**Finding a target minimum direct gap among crystals of space group R3m**

The target is a minimum direct gap of 1.7 eV, with a tolerance of 0.1 eV. The candidates are 11 crystals of space group R3m. The minimum direct gap comes from TASK calculations in VASP, one crystal at a time. Before these calculations, each structure had been relaxed with HSE06.

The table below gives the known mean atomic mass of every candidate.

| candidate | mean atomic mass (u) |
|---|---|
| YAsO3 | 42.36 |
| Al4HgAs4Se | 68.72 |
| InAsO3 | 47.55 |
| ZnAlAsSe | 61.56 |
| AlBN2 | 16.45 |
| ZnCd4Te4Se | 110.44 |
| AlCdAsSe | 73.32 |
| ScBN2 | 20.95 |
| GaBN2 | 27.14 |
| ZnAl4As4Se | 55.20 |
| MgZnSe2 | 61.91 |

For crystals of space group R3m, the minimum direct gap mostly falls as the mean atomic mass rises. Earlier results show this. The choice of the next candidate follows it.

First candidate: YAsO3, with a minimum direct gap of 6.1 eV.

Too high. ZnCd4Te4Se is chosen next for its higher mean atomic mass of 110.44 u. The result is 1.6 eV.

The crystal meets the target. No further candidates are needed.